You want to know what pressure brings the density of ZrWS4 (P2/m) to 5.80 g/cm³, give or take 0.01 g/cm³. I find out with rev-vdW-DF2 in VASP. The available runs cover 0, 0.5, 1 and 1.5 GPa, with nothing in between.

The first result, at 1.5 GPa, is 5.92 g/cm³.

At this point the result is too high, and pressure raises the density. That points to 1 GPa, and the run there gives 5.87 g/cm³.

The linear estimate from the last two runs puts the target at about 0.30 GPa. At 0.5 GPa, the closest setting I can use, the value is 5.80 g/cm³.

It falls within the tolerance, which ends the search after three runs.